Share of Na replaced by Ag as a control of the lattice parameter a in NaLiS (half-Heusler)

For NaLiS (half-Heusler), we seek the share of Na replaced by Ag giving a lattice parameter a of 6.119 Å, with a tolerance of 0.009 Å, from SevenNet-0 calculations carried out in SevenNet. Calculations are available only at 0, 25, 50, 75 and 100 %.

At 25 %, the first calculation yields 6.172 Å. With the value too high and only one point available, the direction is unclear. A second run at 0 % gives 6.234 Å. A straight line through the last two runs reaches the target at about 46 %. The nearest available setting, 50 %, gives 6.125 Å. The result meets the target of 6.119 Å within the tolerance, ending the search after three runs.